To find out at which biaxial strain in the (100) plane the density of RbLaSn2O6 (P4/mmm) equals 6.83 g/cm³ within 0.01 g/cm³, a series of PBEsol runs was made in VASP. The available runs cover -0.75, 0, +0.75 and +1.5 %, and nothing in between or beyond.

The first run, at +0.75 %, gives 6.76 g/cm³. The value so far is too low. Since stretching a crystal usually lowers its density, the next setting to try is -0.75 %, which gives 6.90 g/cm³. Drawing a straight line through the last two results puts the target near 0.00 %. The nearest setting we can use is 0 %, with a result of 6.83 g/cm³. That result is within the tolerance, which ends the search.